This memo tracks a search through 9 crystals of space group Imm2 for a transverse speed of sound of 4.6 km/s, within 0.1 km/s. Each candidate is run separately with MACE-MPA-0 in MACE 0.3.16. From earlier calculations, the candidates have the following values of mean nearest-neighbour distance:

\begin{tabular}{lr}
\hline
candidate & mean nearest-neighbour distance (Å) \\
\hline
Al3As2P & 2.4104 \\
Ge3Sn3N8 & 2.0108 \\
Al3SbAs2 & 2.5032 \\
ScAlGaN3 & 2.0817 \\
CeZnCu & 2.7517 \\
Al2In3P5 & 2.4462 \\
SiC & 1.7584 \\
PdRh7Mo & 2.6738 \\
Ti3VSi4Ge4 & 2.6528 \\
\hline
\end{tabular}

Earlier work on crystals of space group Imm2 gives a useful rule of thumb: larger mean nearest-neighbour distance, mostly lower transverse speed of sound. That is what steers the next pick. First up is Al3As2P, with a transverse speed of sound of 3.5 km/s. We fell short, so the next pick has a smaller mean nearest-neighbour distance. That is ScAlGaN3, with 2.0817 Å, giving 4.6 km/s. That matches the target of 4.6 km/s, and the search ends with this crystal.